**Locating the pressure at which Al2Sn (Immm) attains a prescribed mean nearest-neighbour distance**

We ask what pressure brings the mean nearest-neighbour distance of Al2Sn (Immm) to 2.882 Å, allowing a deviation of 0.002 Å. The answer is sought through calculations with PBE in VASP. The calculations, however, can be carried out only at the settings 0, 1, 2, 3 and 4 GPa, and the answer must therefore be sought among these values.

The first run, at 0 GPa, gives 2.915 Å.
It is known that pressure usually brings the atoms closer together. With the current value too high, this fixes the side on which the search must continue, and the run with 2 GPa returned 2.892 Å.
The last two runs, joined by a straight line, suggest that the target is reached at about 2.9 GPa. We therefore take 3 GPa, the nearest setting, and obtain 2.882 Å.
With this value inside the tolerance, the search comes to an end.